For NiPt3Si3Ge (Pm), the task is to locate the pressure that gives a lattice parameter a of 5.4947 Å, with a tolerance of 0.0080 Å. The runs are done with PET-OMat-S in UPET. It is worth keeping in mind that the runs are limited to a fixed set of settings, namely 0, 4, 8, 12 and 16 GPa.

The first run, at 12 GPa, gives 5.4598 Å. Our current result is too low. We know from physics that pressure usually shortens the lattice parameters. This points to 4 GPa as the next setting, and the calculation gives 5.5371 Å. The linear estimate from the last two runs is about 8.4 GPa. The nearest available setting is 8 GPa, and there the value is 5.4987 Å. Since this lies within the tolerance, no further runs are needed. In total the search took three runs.